The task is to find the biaxial strain in the (001) plane at which Al6PtIr2 (Pmmm) has a mean nearest-neighbour distance of 2.551 Å, to within 0.001 Å. Each run uses PBEsol in VASP. Runs can only be done at -1, -0.5, 0, +0.5 and +1 %. Nothing in between is available.

At 0 %, the first calculation yields 2.545 Å.

We know that stretching a crystal usually moves its atoms apart. With the value so far too low, the next setting to try is +0.5 %. It gives 2.551 Å.

That is close enough to the target of 2.551 Å, so the search stops here after two runs.